# Finding a crystal with a chosen maximum zone-centre phonon frequency without LO shift among crystals of space group Imm2 that contain antimony

We have 11 crystals of space group Imm2 that contain antimony and want one whose maximum zone-centre phonon frequency without LO shift is 208.81 cm⁻¹, give or take 7.00 cm⁻¹. We calculate the maximum zone-centre phonon frequency without LO shift for one candidate after another with PBEsol in the unnamed plane-wave code. Here is the volume per atom for each candidate, taken from earlier calculations.

| candidate | volume per atom (Å³) |
|---|---|
| GaIn2Sb3 | 32.500 |
| AlGa2SbAs2 | 24.678 |
| Al3SbAsP | 23.928 |
| Ga2InSb3 | 30.463 |
| In2BSb3 | 28.049 |
| Al5Sb3As2 | 26.475 |
| Ga5Sb2As3 | 24.900 |
| Ga5SbAs2P2 | 22.670 |
| Ga3Sb2As | 26.482 |
| AlGa2Sb2As | 26.576 |
| Al2Ga3Sb5 | 28.794 |

For crystals of space group Imm2 that contain antimony, earlier results tell us something useful: when the volume per atom is larger, the maximum zone-centre phonon frequency without LO shift is mostly lower. So we let the volume per atom steer the search.

The first candidate is Ga5Sb2As3, which gives 256.46 cm⁻¹.

Since we're above the target, we try Al5Sb3As2, with its larger volume per atom of 26.475 Å³. It gives 347.06 cm⁻¹.

The result for Al5Sb3As2 moves away from the target, against the rule of thumb, so volume per atom is not all that matters. We keep searching. Since we're above the target, we try GaIn2Sb3, with its larger volume per atom of 32.500 Å³. It gives 204.47 cm⁻¹.

So this is the crystal we are looking for, and we stop after three runs.